## Density of crystals of space group Imm2 that contain nitrogen and selection of a candidate

A crystal with a density of 7.11 g/cm³, within a tolerance of 0.30 g/cm³, is sought among 12 crystals of space group Imm2 that contain nitrogen. Calculations are performed one crystal at a time, with PET-OMAD-S in UPET 0.3.1.

The table below lists the candidates together with their mean atomic mass, which is available beforehand.

```
candidate      mean atomic mass (u)
ZrTiNbN3                         46
W5MoN6                           92
Al2Ga3Sb4N                       76
TaMoN2                           76
YGaInN3                          53
YScGaN3                          41
Sc2Al2Ga2InN7                    35
Ti2MoCN2                         39
In3AsN2                          75
HfTi7N4                          47
YScInN3                          48
YScAlN3                          34
```

The choice of candidates is guided by earlier results for crystals of space group Imm2 that contain nitrogen, in which a higher mean atomic mass mostly goes with a higher density.

HfTi7N4 was calculated first and yielded 6.34 g/cm³. Being below the target, the result points to a higher mean atomic mass. For YGaInN3 (mean atomic mass 53 u), the calculation gave 7.16 g/cm³. The target of 7.11 g/cm³ is thereby met within the tolerance, and this crystal is identified as the one sought.